Pressure required for a given density in TiPt (CsCl type)

The search determines the pressure at which the density of TiPt (CsCl type) reaches 12.740 g/cm³ to within 0.030 g/cm³, using MEAM calculations in LAMMPS 22 Jul 2025. Results are available solely for 0, 3, 6 and 9 GPa.

Run one, at 0 GPa, gives 12.545 g/cm³. The result is too low, and because pressure raises the density, the correction points toward 3 GPa. The run there gives 12.724 g/cm³. This meets the target within the tolerance and concludes the search.